### Biaxial strain in the (001) plane and the volume per atom of BAs (zinc blende)

The task is to find the biaxial strain in the (001) plane at which the volume per atom of BAs (zinc blende) reaches 13.1 Å³, within 0.1 Å³. r2SCAN calculations in GPAW 26.7.0 provide the answer. The setup permits calculations at -3, -1.5, 0, +1.5 and +3 % and at no other settings.

Starting at 0 %, the result is 13.7 Å³. The current result is too high, and stretching a crystal usually gives it more volume. The search therefore tries -1.5 % next and obtains 13.4 Å³. The linear estimate from the last two runs puts the target near -3.0 %. We run the closest setting, -3 %, and get 13.1 Å³. That meets the target of 13.1 Å³ within the tolerance, and the search stops.